The aim is to find, among 10 crystals of space group R-3m, a crystal whose maximum zone-centre phonon frequency without LO shift is 101.9 cm⁻¹ to within 20.0 cm⁻¹. Candidates were calculated one after another using PET-OMat-S in UPET 0.3.1.

The mean nearest-neighbour distance of each candidate is known from earlier calculations and is listed in the table below.

| candidate | mean nearest-neighbour distance (Å) |
|---|---|
| HgPb3Se4 | 3.039 |
| MnFe2Ni12Pt | 2.505 |
| Ta2Co9Mo | 2.492 |
| TaMo3N4 | 2.174 |
| Ga2CuPt4Re | 2.611 |
| Ga2NiPt4Re | 2.620 |
| Sc5In2N7 | 2.279 |
| FePtSi4 | 2.328 |
| K4PtMoF12 | 2.208 |
| SnPbTe2 | 3.231 |

Among crystals of space group R-3m, a larger mean nearest-neighbour distance has in earlier results mostly gone together with a lower maximum zone-centre phonon frequency without LO shift, and the search makes use of this. The first candidate is Ga2NiPt4Re, whose maximum zone-centre phonon frequency without LO shift comes out as 224.9 cm⁻¹. The next candidate is HgPb3Se4, selected for its larger mean nearest-neighbour distance of 3.039 Å, since the previous value was too high. Its result is 146.4 cm⁻¹. To lower the result, a candidate with a larger mean nearest-neighbour distance is needed. SnPbTe2, at 3.231 Å, gives 103.7 cm⁻¹. Since the value is within the tolerance, this crystal is identified as the one sought, and no further candidates need to be examined.